The question is which biaxial strain in the (0001) plane gives BaSr2P2O8 (R-3m) a band gap of 5.342 eV, with a tolerance of 0.020 eV. Runs with RPBE in SIESTA 5.4.2 settle it. All structures enter these calculations after a prior relaxation with PBE. We can run the calculation only at 0, +1.5, +3 and +4.5 %.

A first calculation at 0 % returns 5.481 eV.

An extreme setting starts the search, and its result exceeds the target. This leaves candidates on one side only. Among them, +1.5 % comes next and gives 5.335 eV.

Here the result reaches the target of 5.342 eV within the tolerance, and the search ends.

An interpolation between the runs puts the exact value of 5.342 eV near +1.43 %.